Setting the share of B replaced by Ga for a given lattice parameter c of BN (P-6m2)

The question is at which share of B replaced by Ga the lattice parameter c of BN (P-6m2) reaches 6.1616 Å, within 0.0200 Å. It is answered by rev-vdW-DF2 calculations in Quantum ESPRESSO. Only the settings 0, 33.3, 66.7, 83.3 and 100 % can be used for the runs.

First, 100 % is tried. This gives 6.1112 Å. Too low a value was returned by the first run, made at an extreme setting. This left settings on a single side, of which 66.7 % was taken next. It gave 6.2548 Å. From a straight line through the last two results, the target is expected near 88 %. The run is made at 83.3 % and gives 6.1691 Å. The target of 6.1616 Å is reached within the tolerance. No further settings were tried.